### Finding the biaxial strain in its plane at which SnSeS (single layer) reaches a target band gap

The question is at which biaxial strain in its plane the band gap of SnSeS (single layer) reaches 0.833 eV, within 0.009 eV. This can be answered with calculations using PBE in CP2K 2026.2. Runs can be set up at -1.6, -0.8, 0, +0.8 and +1.6 %, but not at any setting other than these.

At 0 % the result is 0.937 eV. The value is above the target. With only one point the direction is unknown, so I tried −1.6 % next, which gives 0.835 eV. That falls within the tolerance around the target, which ends the search.